Determination of the biaxial strain in the (010) plane at which Ge2SeS (Pmn2_1) reaches a specified volume per atom

The aim is to determine the biaxial strain in the (010) plane for which Ge2SeS (Pmn2_1) attains a volume per atom of 22.83 Å³, within a tolerance of 0.04 Å³. The calculations are carried out in VASP with r2SCAN+rVV10. Calculations are available only at the following settings: -0.8, 0, +0.8 and +1.6 %.

At -0.8 %, the initial calculation yields 22.02 Å³. So far the result is too low. It is known that stretching a crystal usually gives it more volume. The search therefore moves to +0.8 %, which yields 22.58 Å³. A straight line through the last two runs reaches the target at about +1.51 %. The nearest available setting is +1.6 %, which gives 22.85 Å³. With this result inside the tolerance, the search is complete after three runs.